Which of the 11 crystals that contain oxygen reaches a minimum direct gap of 7.007 eV, within 0.200 eV, follows from calculations with PBE0@PBE in GPAW 26.7.0, run for one candidate at a time. The geometries rest on a prior relaxation with PBE+D3(BJ), a different method from the one used for the values.

The following table lists the mean atomic mass of each candidate, which is already known.

| candidate | structure | mean atomic mass (u) |
|---|---|---|
| Al2AsPO8 | P222 | 24.0 |
| NaBH4O4 | P2_1/c | 10.2 |
| BiClO | P4/nmm | 86.8 |
| LiAsO3 | R3m | 26.0 |
| MgPbO2 | P4mm | 65.9 |
| Mg3ZnO4 | P4mm | 25.3 |
| LiHO | P4/nmm | 8.0 |
| SnO2 | P6_3mc | 50.2 |
| MgZnSn2O4 | P4mm | 48.9 |
| ZnSnO2 | P2_1/m | 54.0 |
| Mg2H2O3 | P-3m1 | 14.1 |

In earlier results for crystals that contain oxygen, the minimum direct gap is mostly smaller when the mean atomic mass is higher. The candidates are chosen with this in mind.

The first candidate is Mg3ZnO4. Its minimum direct gap is 3.611 eV. Since the value lies below the target, the search picks LiHO, whose mean atomic mass of 8.0 u is lower. It gives 6.934 eV. This crystal meets the target of 7.007 eV, so no further candidate follows.